Calculations with PET-OMat-S+D3(BJ) in UPET determine the biaxial strain in the (0001) plane that brings the maximum zone-centre phonon frequency without LO shift of Ga2In2Se3S (P3m1) to 278.89 cm⁻¹ within 1.00 cm⁻¹. Runs are possible only at 0, +1.5, +3 and +4.5 %.

Run 1 at 0 %: 288.46 cm⁻¹.
+3 % is tried next, as the first run, made at the outermost setting, came out too high and left settings on one side only. Result: 269.15 cm⁻¹.
A straight line through the last two results points to about +1.5 %. The nearest setting, +1.5 %, gives 278.92 cm⁻¹.
That matches 278.89 cm⁻¹ within tolerance, and the search stops here, after three runs.